Finding the pressure that gives InSe (P6_3/mmc) a target band gap

At which pressure does the band gap of InSe (P6_3/mmc) come to 1.048 eV, within 0.008 eV? This is determined here with HSE06 calculations carried out in PySCF 2.15.1. The crystal structures were not relaxed with the method used for the properties but, in a preceding step, with PBE+D3(BJ). The calculations are possible at the settings 0, 0.5, 1, 1.5 and 2 GPa and at no others.

The search begins at 0 GPa, where the result is 1.012 eV. The search began at one of the two extreme settings, and the value obtained there was too low. This leaves only the settings on a single side as options, and 0.5 GPa was run next. It gave 1.046 eV. This is within the tolerance, and the search ends here after two runs.